**Search for the biaxial strain in the (0001) plane that sets the mean nearest-neighbour distance of GaBPN (P3m1)**

Using r2SCAN in VASP, runs at several settings of the biaxial strain in the (0001) plane are made until the mean nearest-neighbour distance of GaBPN (P3m1) lies within 0.0020 Å of 1.7686 Å. The available settings are limited to -3, -1.5, 0, +1.5 and +3 %.

A first calculation at +1.5 % gives 1.7915 Å. The value so far is too high. Since stretching a crystal usually moves its atoms apart, the next setting is 0 %, which gives 1.7799 Å.

Drawing a straight line through the last two results gives about −1.5 % for the target. We use −1.5 %, the nearest available setting, and obtain 1.7679 Å. The result lies within the tolerance, so the search stops here.